The task is to find the biaxial strain in the (001) plane that gives MgF2 (rutile) a mean nearest-neighbour distance of 1.9634 Å, to within 0.0030 Å. The mean nearest-neighbour distance is calculated with PBEsol in VASP. The available runs are limited to -3, -2, -1 and 0 %.

We begin at 0 %. The result is 1.9836 Å.

At this stage the value is too high. Because stretching a crystal usually moves its atoms apart, the search moves to -1 %. The result is 1.9652 Å. This lies within the tolerance. The search ends here.